### Formation energy across a set of crystals that contain magnesium

Which of 10 crystals that contain magnesium has a formation energy of -1.8971 eV/atom, within 0.0800 eV/atom? The formation energy is calculated with SevenNet-0 in SevenNet, one candidate at a time. The following table gives each candidate with its volume per atom, taken from earlier calculations.

| candidate | structure | volume per atom (Å³) |
|---|---|---|
| Mg4ZnCdO6 | C2/m | 10.44 |
| MgSnN2 | P-6m2 | 13.50 |
| MgTa2O6 | Cmmm | 11.79 |
| MgZn4CdO6 | R3 | 13.07 |
| MgZn2O3 | Cmc2_1 | 12.35 |
| Mg3HgS4 | P3m1 | 24.08 |
| MgZn2CdO4 | P1 | 14.06 |
| LuMgScO4 | I4mm | 11.43 |
| MgF2 | fluorite | 10.49 |
| K2MgCl4 | I4/mmm | 28.26 |

Earlier results for crystals that contain magnesium show that those with a larger volume per atom mostly have a higher formation energy. This trend guides the choice of candidates.

The first candidate is Mg3HgS4, with a formation energy of -1.0795 eV/atom. This lies above the target. With its smaller volume per atom of 14.06 Å³, MgZn2CdO4 is calculated next and gives -1.6143 eV/atom. The result exceeds the target. The next candidate therefore has a smaller volume per atom: MgZn2O3 (12.35 Å³), which gives -1.8713 eV/atom. This crystal satisfies the tolerance and is the one looked for, and the search concludes after three runs.